Finding the pressure that gives Al2CoNi (P2_1) the wanted lattice parameter a

The task is to find out at which pressure the lattice parameter a of Al2CoNi (P2_1) equals 4.489 Å, within 0.004 Å, using calculations with PBEsol in the unnamed code. The available settings are 0, 3, 6 and 9 GPa, and runs can only be done at these values.

For a start, we try 0 GPa, which gives 4.563 Å. So far the value is too high. Here some physics helps: pressure usually shortens the lattice parameters. Following that, we try 6 GPa and get 4.514 Å. The linear estimate from the last two runs is about 9.1 GPa. The closest setting we can use is 9 GPa, which gives 4.491 Å. That is close enough to the target of 4.489 Å, so the search stops here after three runs.